The volume per atom of crystals that contain antimony and the search for a target value

Among 11 crystals that contain antimony, one with a volume per atom of 32.6 Å³ (tolerance 0.3 Å³) is sought. Each candidate is calculated in turn with PBE in VASP 6.6.1. Each candidate's mean atomic mass is known beforehand and given below.

| candidate | structure | mean atomic mass (u) |
|---|---|---|
| In8Sb4As3P | P3m1 | 104 |
| GeBiSbTe4 | C2/m | 131 |
| Al3InSb4 | Pmm2 | 85 |
| Cr2SbAs | P-6m2 | 75 |
| Al8In2Sb4AsP5 | Cm | 58 |
| Ge2Sb2Te3Se2 | Cm | 103 |
| GaIn5Sb3AsP2 | Pm | 95 |
| Mg2SbBr | R-3m | 63 |
| Ga5InSb3As3 | Cm | 88 |
| Al2In2SbAs2P | C2 | 73 |
| GaIn4Sb5 | R3m | 114 |

Guide: for crystals that contain antimony, earlier results show a larger volume per atom mostly where the mean atomic mass is higher.

The first candidate is Mg2SbBr, with a volume per atom of 27.2 Å³.

The result is too low. Ga5InSb3As3, with the higher mean atomic mass of 88 u, follows and gives 27.8 Å³.

Too low, hence GaIn4Sb5, with mean atomic mass 114 u, which is higher. It gives 35.2 Å³.

A linear estimate places the target near a mean atomic mass of 105 u. Of the remaining candidates, In8Sb4As3P (104 u) is closest and yields 32.6 Å³.

This is the crystal sought. The search took four runs.